The question is at which thickness of a film with (100) faces the surface energy of LaInO (P4/nmm) reaches 0.646 J/m², within 0.007 J/m². Calculations with PBEsol in the unnamed code are used to answer it. No settings other than 4, 6.1, 8.1 and 10.1 Å could be computed in this series.

The series began at 4 Å, with a result of 0.782 J/m².

Because the first run was made at the extreme setting and its result was too high, the search can proceed in one direction only. The run at 6.1 Å followed and gave 0.775 J/m².

The target was approached but not reached. The next run was therefore made further along, at 8.1 Å, and it gave 0.718 J/m².

Since the last step did not go far enough, 10.1 Å was tried next. The result was 0.645 J/m².

The target is thus met within the tolerance, and the search concludes.